Choosing the share of Ge replaced by C for SiGe (zinc blende) to reach a set volume per atom

The question here is at which share of Ge replaced by C the volume per atom of SiGe (zinc blende) reaches 15.19 Å³, within 0.60 Å³. We answer it with SevenNet-l3i5 calculations in SevenNet. The available settings for this search are 0, 25, 50, 75 and 100 %, so the answer has to be taken from these alone.

A first calculation at 100 % gives a value of 10.50 Å³.

The starting setting was at one end of the range, and the value it produced is too low. This leaves only settings on one side to try. We therefore continue with 50 %, which yields 15.49 Å³. This is within the tolerance, and the search ends with two runs in total.